**Pressure as a means of setting the lattice parameter a of CoSbS3 (P4mm)**

This study seeks the pressure that brings the lattice parameter a of CoSbS3 (P4mm) to 4.22 Å, within 0.01 Å, by means of PET-MAD-S 1.6 calculations with UPET 0.3.1. The available runs are restricted to settings of 0, 2.5, 5 and 7.5 GPa.

A first calculation is made at 0 GPa, giving 4.26 Å.

The value obtained so far is too high. Since pressure usually shortens the lattice parameters, the next run used 2.5 GPa, which gave 4.22 Å. The value thus meets the target of 4.22 Å within the stated tolerance, and the search ends here after two runs.